## Reaching a chosen maximum zone-centre phonon frequency without LO shift in RuSi (P2_13) by adjusting biaxial strain in the (001) plane

Our aim is to tune the biaxial strain in the (001) plane until the maximum zone-centre phonon frequency without LO shift of RuSi (P2_13) equals 450.8 cm⁻¹ within 0.7 cm⁻¹, with every step computed using r2SCAN in the unnamed plane-wave code. The settings available for the runs are limited to -1.5, -0.75, 0, +0.75 and +1.5 %.

The first run, at 0 %, gives 445.8 cm⁻¹. So far the value is below the target. To learn which way to go, we make a second run at +1.5 %, and it returns 441.1 cm⁻¹.

If the last two results are joined by a straight line, the target falls at about −1.60 %. The closest setting on offer is −1.5 %, which gives 455.9 cm⁻¹. Drawing a straight line through the two latest results, we expect the target near −0.47 %. We therefore run at −0.75 %, the closest setting available, and obtain 450.7 cm⁻¹. The result is close enough to the target value of 450.8 cm⁻¹ to fall within the tolerance, and the search is complete after four runs.